The question is which of 11 crystals of three elements comes within 0.1 km/s of a transverse speed of sound of 3.1 km/s. Calculations with PET-OMat-S in UPET check one candidate at a time. The mean atomic mass of each candidate, known beforehand, appears below.

\begin{tabular}{lr}
\hline
candidate & mean atomic mass (u) \\
\hline
AlCoCu2 (P3m1) & 53.25 \\
RbSnBr3 (cubic perovskite) & 88.78 \\
MnFe14Co (Cmmm) & 55.98 \\
Ni2AgTe4 (spinel) & 105.09 \\
NaAgSe (Pnma) & 69.94 \\
Sc2InN3 (P-3m1) & 41.13 \\
In2SN (R-3m) & 68.93 \\
PdPtTe4 (P-3m1) & 135.32 \\
VCrN2 (Pmm2) & 32.74 \\
HfPtSi (half-Heusler) & 133.89 \\
Ru4Si3Ge (R3) & 70.15 \\
\hline
\end{tabular}

The choice follows a trend seen in earlier results for crystals of three elements. Those with a higher mean atomic mass mostly have a lower transverse speed of sound.

The candidate Ni2AgTe4 goes first and gives 1.6 km/s.

The result stays under the target. The next candidate, NaAgSe, has a lower mean atomic mass (69.94 u) and gives 1.8 km/s.

The result falls short of the target. We move to a lower mean atomic mass and pick Sc2InN3 (41.13 u), which gives 4.4 km/s.

A straight line through the last two results puts the target at a mean atomic mass of about 55.53 u. Of the remaining candidates, MnFe14Co comes closest (55.98 u) and gives 3.2 km/s.

This is the crystal sought. The search takes four runs in all.